The task is to find the pressure at which Rh (fcc) has a volume per atom of 13.624 Å³. A deviation of 0.040 Å³ is allowed. Each run uses PBE+SOC in SIESTA. Settings in between cannot be run. The allowed settings are 0, 5, 10 and 15 GPa.

A first run at 0 GPa gives 14.121 Å³.

The last result was too high. The next step follows from the fact that pressure lowers the volume per atom. We therefore try 5 GPa. The run gives 13.877 Å³.

The last two runs give a linear estimate of about 10.2 GPa. The nearest available setting is 10 GPa. There we get 13.614 Å³.

The tolerance is met. The search took three runs in total.

Here are all of these runs in one table. The first row is the earliest run.

| pressure (GPa) | volume per atom (Å³) |
|---|---|
| 0 | 14.121 |
| 5 | 13.877 |
| 10 | 13.614 |